Picking a crystal by its ionisation energy among films with (010) faces

Out of 13 films with (010) faces, we want the one with an ionisation energy of 6.857 eV, give or take 0.100 eV. Each candidate gets its own PBE0@PBE run in GPAW 26.7.0. Structures first, then these numbers. The structures were relaxed with r2SCAN.

Here is what earlier calculations give for the band gap of each candidate.

| candidate | crystal structure | film | band gap (eV) |
|---|---|---|---|
| NaNO2(010) | Imm2 | 5.4 Å | 5.280 |
| AlGaIn4N6(010) | Cm | 10.2 Å | 2.342 |
| Zn2BeSeS2(010) | Imm2 | 16.7 Å | 4.423 |
| Al3As2P(010) | Imm2 | 6.0 Å | 1.838 |
| RbK2Cl3(010) | Immm | 12.7 Å | 6.872 |
| Pb3Se2S(010) | Immm | 9.1 Å | 2.041 |
| In2O3(010) | Pbcn | 5.5 Å | 2.711 |
| AlGaInAs3(010) | Imm2 | 4.1 Å | 2.817 |
| Al4GaSb5(010) | Imm2 | 10.9 Å | 1.823 |
| Lu2Se3(010) | Immm | 5.5 Å | 3.579 |
| ZnCd2Te2Se(010) | Imm2 | 4.4 Å | 3.019 |
| Cd5HgS6(010) | Cm | 18.9 Å | 2.638 |
| AlIn2AsP2(010) | Cm | 8.2 Å | 2.704 |

For films with (010) faces, a larger band gap mostly goes with a higher ionisation energy. That is what earlier results show. So it guides our choice.

The first run is ZnCd2Te2Se(010), and it gives 6.101 eV. The value is too low, so we move to a larger band gap. We take Zn2BeSeS2(010) (4.423 eV) and get 6.904 eV. That is close enough to 6.857 eV. We are done after two runs.